For Ga3As2P (Imm2), we want a minimum direct gap of 1.63 eV (within 0.01 eV) and ask which shear strain between [010] and [100] gives it. Calculations with HSE06@PBE in GPAW were used to find out. For the crystal structures we relied on a previous relaxation done with PBEsol. The calculations could be done at 0, +1.12, +2.25 and +3.38 % only.

The first run, at 0 %, gives 1.72 eV.

The value from the first run, at the extreme setting, was too high. With only one direction left to go, we moved on to +1.12 %. This run gave 1.70 eV.

The direction was right but the step too short. At +2.25 %, further along, the result is 1.66 eV.

Drawing a straight line through the last two results puts the target near +3.1 %, so we ran the closest available setting, +3.38 %, and got 1.63 eV.

We stopped here, since this result is within the tolerance. In total the search took four runs.